At which thickness of a hydrogen-capped film with (111) faces does the minimum direct gap of Si (diamond) reach 2.537 eV, within 0.010 eV? Runs with HSE06 in VASP answer this. The crystal structures were relaxed beforehand with PBE. The available settings are 9.5, 12.6, 15.8 and 19 Å. No other setting can be run.

A first run at 15.8 Å yields 2.367 eV. Too low, but the direction is not yet clear from a single run. A second run at 19 Å gives 2.329 eV. Wrong direction. Going to the other side, at 12.6 Å, the result is 2.429 eV. That moved toward the target without reaching it, so the search goes on to 9.5 Å, which gives 2.530 eV. That result is within the tolerance, and the search stops after four runs.